Among 14 point defects in crystals that contain molybdenum, one with a change in volume per atom of -1.296 % (tolerance 0.100 %) is sought. Each candidate is calculated in turn with PET-OMat-S+D3(BJ) in UPET 0.3.1.

From earlier calculations, the candidates have the following distances to the site's neighbours.

```
candidate  crystal structure                                                                defect  mean distance to neighbours (Å)
Mo2SeS3                 P3m1                                            Bi-doped, cell of 24 atoms                           2.8724
MoSeS                  P-6m2                                                                 25% P                           2.4277
WMoS4                  P-6m2                   11.1% Sb, +2.25% biaxial strain in the (0001) plane                           2.5696
MoSe2                    R3m  P-doped, −0.75% biaxial strain in the (0001) plane, cell of 36 atoms                           2.4406
Mo2TeSe2S               P3m1                                                                25% As                           2.5554
MoTeSe                 P-6m2                                            Bi-doped, cell of 24 atoms                           2.8576
WMoTeS3                 P3m1                                            Bi-doped, cell of 24 atoms                           2.8910
MoS2                P6_3/mmc                                            Ce-doped, cell of 24 atoms                           2.6012
Mo4SeS7                 P3m1                                            In-doped, cell of 48 atoms                           2.6206
WMo3Se4S4               P3m1                                            Cr-doped, cell of 36 atoms                           2.4306
W3MoSe6S2                 Pm                                            As-doped, cell of 24 atoms                           2.5671
W3MoSe8                 Pmm2                                            Br-doped, cell of 24 atoms                           2.5960
WMo3TeSe7                 Cm                                            As-doped, cell of 24 atoms                           2.5656
CsMo3S3               P6_3/m                                            Ti-doped, cell of 28 atoms                           2.6468
```

The choice is guided by earlier results for point defects in crystals that contain molybdenum: a larger distance to the site's neighbours mostly means a larger change in volume per atom. First: Br-doped W3MoSe8, giving 0.360 %. Too high, hence MoSeS with 25% P, with distance to the site's neighbours 2.4277 Å, which is smaller. It gives -1.274 %. This matches -1.296 % within the tolerance, so this crystal is the one looked for.